The elastic constant C11 across crystals of space group I-4m2: looking for a given value

This section searches 10 crystals of space group I-4m2 for one with an elastic constant C11 of 44.25 GPa. A deviation of 7.00 GPa is allowed. Each candidate is calculated separately with PET-OMAD-S in UPET. For each candidate, the mean nearest-neighbour distance is already known from earlier work. The table shows these values.

| candidate | mean nearest-neighbour distance (Å) |
|---|---|
| KLiMgTe2 | 2.992 |
| GaIn4Sb5 | 2.775 |
| B3SbAs2 | 2.113 |
| Ga5SbN4 | 2.058 |
| Ga2InAs3 | 2.492 |
| Ga2InP3 | 2.395 |
| Y2AlGa2N5 | 2.023 |
| Al5AsP4 | 2.381 |
| Ga3As2N | 2.240 |
| Ga2InSb3 | 2.683 |

Among crystals of space group I-4m2, a larger mean nearest-neighbour distance mostly goes with a lower elastic constant C11. This is known from earlier results. It helps us choose the next candidate.

The first candidate is Ga3As2N. Its elastic constant C11 comes out as 165.03 GPa.

Since the value is too high, the search moves to a larger mean nearest-neighbour distance. The next candidate is GaIn4Sb5, with 2.775 Å. It gives 71.58 GPa.

A straight line through the last two results puts the target at a mean nearest-neighbour distance of about 2.931 Å. Of the remaining candidates, KLiMgTe2 comes nearest, with 2.992 Å. It gives 43.47 GPa.

The target of 44.25 GPa is met within the tolerance. The search over crystals took three runs.